### Finding the right biaxial strain in the (100) plane for a chosen in-plane stress in AlGaInP3 (Cm)

The goal is an in-plane stress of −2.2 GPa for AlGaInP3 (Cm), give or take 0.2 GPa. The question is what biaxial strain in the (100) plane gets there. We use GFN1-xTB calculations in tblite to find out. Runs were possible at a fixed set of settings only. These were -1.6, -0.8, +0.8 and +1.6 %.

We start at +0.8 %. The result is 1.1 GPa. The search tries −1.6 % next and gets −2.2 GPa. The reason for this choice is simple. The value was too high, and more stretching needs more tensile stress. That is within the tolerance, and the search ends.